# Finding the pressure that gives YAl7N8 (P4/mmm) a target minimum direct gap

The aim of this search is to find the pressure at which the minimum direct gap of YAl7N8 (P4/mmm) reaches 0.31 eV, within 0.01 eV. Each run is a vdW-DF-cx calculation in VASP. The crystal structures used here were relaxed beforehand with PBEsol. Runs are available only at the following settings: 0, 1.5, 3 and 4.5 GPa.

The starting point is 0 GPa, and the result there is 0.39 eV. The first run used the setting at one end of the available range, and its result was too high. Only settings on one side of it remain, so the next run uses 3 GPa, which gives 0.33 eV. From the last two runs, a linear estimate puts the target at about 4.0 GPa. The run is made at 4.5 GPa, the nearest available setting, and gives 0.31 eV. This value matches 0.31 eV within the tolerance, which ends the search.